This entry seeks the biaxial strain in the (0001) plane at which KZnP (P6_3/mmc) has a density of 3.150 g/cm³. A deviation of 0.007 g/cm³ is accepted. The runs use PBE+D4 in CP2K. The permitted settings are -1, 0, +1 and +2 %. Runs at other settings are not possible.

At +2 % the result is 3.002 g/cm³.

It is known that stretching a crystal usually lowers its density. The value reached so far is too low. The next run therefore uses +1 %. Its result is 3.048 g/cm³.

A straight line through the two latest points reaches the target at roughly −1.2 %. The setting −1 % comes closest. The run there gives 3.148 g/cm³.

The tolerance is met. The search is complete after three runs.